Calculations at the r2SCAN level in the unnamed plane-wave code are used here to find at which thickness of a film with (110) faces the ionisation energy of Ga2GeTe (I-42d) equals 4.85 eV, within 0.02 eV. Runs are possible only at the following settings: 4.2, 8.4, 12.6 and 16.8 Å.

At 4.2 Å, the first result is 5.25 eV.
Starting from an end setting gave a result that is too high. The search therefore proceeds in the one direction left open, to 8.4 Å, where the result is 4.85 eV.
That is close enough to 4.85 eV, and the search stops after two runs.